Among 14 crystals of three elements, we look for an elastic constant C33 of 252 GPa, within 20 GPa. Calculations with PET-MAD-S 1.6 in UPET 0.3.1 test the candidates one after another.

The volume per atom of every candidate is known from earlier calculations. Here they are.

```
candidate         volume per atom (Å³)
Ta2Nb3P5 (R-3m)                 16.428
In2SbN (P-4m2)                  23.802
Si5Sn6C (P3m1)                  25.471
MoTeO6 (P4mm)                   13.712
Sc2BN3 (I4/mmm)                 10.758
TaNb6C7 (P-6m2)                 11.659
IrWO6 (P4/mmm)                  13.441
LiIn2Cu3 (P-3m1)                17.962
NaCuBr2 (P4/mmm)                22.099
MgBeSe2 (R-3m)                  17.706
LaAg3B2 (P6/mmm)                15.856
SiGeSn6 (P-4m2)                 31.752
Zn3TeSe2 (P3m1)                 24.655
Pb2SbBr (P4/mmm)                33.250
```

We can use a trend here. Earlier results for crystals of three elements show that the elastic constant C33 is mostly lower where the volume per atom is larger. This points to the next candidate.

The search begins with LaAg3B2. It gives 140 GPa. The value is below the target. Next is Sc2BN3, with a smaller volume per atom of 10.758 Å³. It gives 437 GPa. By a straight line through the last two points, the target needs a volume per atom near 13.934 Å³. MoTeO6 is closest, at 13.712 Å³, and gives 374 GPa. After three runs, no match has turned up. The guiding rule, together with these results, places the wanted volume per atom between 13.712 Å³ and 15.856 Å³. No candidate left to try lies inside that window. Of all the crystals computed, LaAg3B2 came nearest, with 140 GPa.